## On the longitudinal speed of sound of crystals of space group Pc and the search for a target value

To identify which of 8 crystals of space group Pc has a longitudinal speed of sound of 7.624 km/s within 0.100 km/s, we compute the longitudinal speed of sound of individual candidates sequentially with MACE-MPA-0 in MACE.

Previously calculated values of the mean nearest-neighbour distance are available for all candidates and are reported in the table that follows.

```
candidate	mean nearest-neighbour distance (Å)
Zn2SiGeP4	2.3125
ZrVS4	2.4469
Zn2SiGeSb4	2.6272
Na2BeSiO4	1.8211
Si6GeSn4C	2.2725
Zn2SiGeN4	1.8656
Zn2SiGeAs4	2.4256
Cd2GeSnAsP3	2.4650
```

Earlier results for crystals of space group Pc show that those with a larger mean nearest-neighbour distance mostly have a lower longitudinal speed of sound. This tendency guides the choice of candidates.

We begin with Zn2SiGeSb4, for which the longitudinal speed of sound comes out as 3.766 km/s. The result being too low, the search proceeds to Zn2SiGeN4, whose mean nearest-neighbour distance of 1.8656 Å is smaller. It returns 7.700 km/s. This crystal is therefore the one sought, and the search ends after two runs.